**Tuning the Grüneisen parameter of BaF2 (fluorite) by adjusting the pressure**

At what pressure does the Grüneisen parameter of BaF2 (fluorite) reach 1.163, to within 0.030? Calculations with PBEsol in VASP 6.6.1 answer the question. Only certain settings are open to the calculations here, namely 0, 4, 8 and 12 GPa.

The opening run is made at 8 GPa and returns 1.284. Too high, then. Since one result says nothing about the direction of change, a further run follows at 4 GPa, producing 1.456. Drawing a straight line through the two most recent results puts the target near 10.8 GPa. We run at 12 GPa, the closest setting on offer, and get 1.143. That lies within the tolerance, and no further runs are needed.

For reference, all the runs are gathered in the table that follows, in the order they were made.

| pressure (GPa) | Grüneisen parameter at 300 K |
|---|---|
| 8 | 1.284 |
| 4 | 1.456 |
| 12 | 1.143 |